### Determination of the biaxial strain in the (001) plane at which Al5As4P (I-4) attains a prescribed band gap

The biaxial strain in the (001) plane at which the band gap of Al5As4P (I-4) reaches 0.9 eV, within 0.1 eV, is determined from calculations with PBEsol in VASP 6.6.1. Runs can be carried out at -4.5, -3, -1.5 and 0 % and at no other settings.

A first run at 0 % gives 1.3 eV. A value that was too high was obtained at the extreme setting used first, so that only one side of the range was left to be searched. The calculation with −3 % gave 1.1 eV. Since the last step was in the right direction but insufficient, the setting is moved on to −4.5 %, giving 0.9 eV. The result therefore agrees with the target of 0.9 eV within the tolerance, so no further runs were made. In total, three runs were required.

All runs described above are listed in the following table in the order in which they were performed.

```
strain (%)	band gap (eV)
0	1.3
-3	1.1
-4.5	0.9
```